Calculations with PET-OMat-S in UPET 0.3.1, one candidate at a time, look for an elastic constant C12 of 67 GPa within 6 GPa among 13 crystals of space group I4mm that contain silicon.

Earlier calculations give the formation energy of each candidate:

| candidate | formation energy (eV/atom) |
|---|---|
| NbW2Si3Ge3 | -0.178 |
| SrGaNi2Si | -0.479 |
| Ta2NbSiC2 | -0.322 |
| VW2Si3Ge3 | -0.147 |
| SrPtSi3 | -0.652 |
| CoNiRuSi6 | -0.376 |
| Ti2V2Si4As3P | -0.533 |
| LaGaNi2Si | -0.662 |
| LaZnNi2Si | -0.546 |
| NiRuSi3 | -0.229 |
| TaW2Si3Ge3 | -0.156 |
| Ni6SiS2 | -0.372 |
| Ni6SiTe2 | -0.281 |

Earlier results for crystals of space group I4mm that contain silicon show that a higher formation energy mostly goes with a higher elastic constant C12. This guides the choice of candidates.

The first candidate, Ta2NbSiC2, gives 189 GPa.

The result is too high, which points to a lower formation energy. The next candidate is therefore LaGaNi2Si, with a formation energy of -0.662 eV/atom, and it gives 59 GPa.

By a straight line through the last two results, the target lies near a formation energy of -0.641 eV/atom. SrPtSi3, at -0.652 eV/atom, comes nearest and gives 69 GPa.

Match found after three runs: this crystal meets 67 GPa within tolerance.